## Determination of the strain along [0001] under uniaxial stress at which SiGe2Sn (R3m) attains a specified uniaxial stress

A value of the strain along [0001] under uniaxial stress is sought for which SiGe2Sn (R3m) has a uniaxial stress of -1.4 GPa, within 0.3 GPa. The uniaxial stress is calculated with PBEsol using the unnamed plane-wave code. Calculations are available only at the settings -2.4, -1.2, +1.2 and +2.4 %.

At +2.4 %, a value of 2.8 GPa is obtained. So far the value is too high. It is known that more stretching needs more tensile stress, and the search is therefore moved to -1.2 %, where -1.4 GPa results. The result agrees with the target, -1.4 GPa, to within the tolerance. The search is therefore stopped.